Out of 13 crystals that contain zinc, we want the one with a band gap of 3.383 eV, within 0.090 eV. Candidates are calculated in turn with PBEsol, using GPAW. We used structures already relaxed with PBE and did not relax them again. Listed below is the known mean atomic mass for each of the candidates.

| candidate | structure | mean atomic mass (u) |
|---|---|---|
| Zn5Sn | R32 | 74 |
| Hf2MnZnO6 | R3 | 57 |
| Mn2ZnTe3 | P-3m1 | 93 |
| CdZnS2 | P-4m2 | 60 |
| Zn2Cd4PdPt | Pmm2 | 110 |
| Mg5ZnO6 | P2/m | 24 |
| MgZnCd2Te4 | Aem2 | 103 |
| Mg2ZnCdS4 | I-42m | 44 |
| ZnCd2TeSeS | Pmn2_1 | 88 |
| MgZn2Cd3O6 | P3m1 | 49 |
| MgZnPb6Te8 | P2/m | 147 |
| ZnCdO2 | R3m | 52 |
| Zn3Te2S | Cm | 81 |

In earlier results for crystals that contain zinc, the band gap was mostly smaller where the mean atomic mass was higher. This tells us which candidate to try next.

First up is CdZnS2, which gives 1.213 eV.

Since that is too low, we choose Mg5ZnO6, with a lower mean atomic mass of 24 u, and obtain 3.348 eV.

The search stops with this crystal, since it is the one we were looking for.